Calculations with PET-OMat-S in UPET were used to find at which strain along [001] under uniaxial stress the volume per atom of Al3Ga5N8 (Cm) came to 11.319 Å³, within 0.010 Å³. Calculations could be carried out only at -2, -1, 0, +1 and +2 %.

The run at +2 % came first and gave 11.439 Å³.

It was known that stretching a crystal usually gives it more volume. As the value was too high, +1 % was chosen next, and it gave 11.382 Å³.

From the last two runs, a linear estimate placed the target at roughly -0.1 %. The nearest setting available was 0 %, which gave 11.325 Å³.

The result lay within the tolerance around the target of 11.319 Å³, so no further run was made.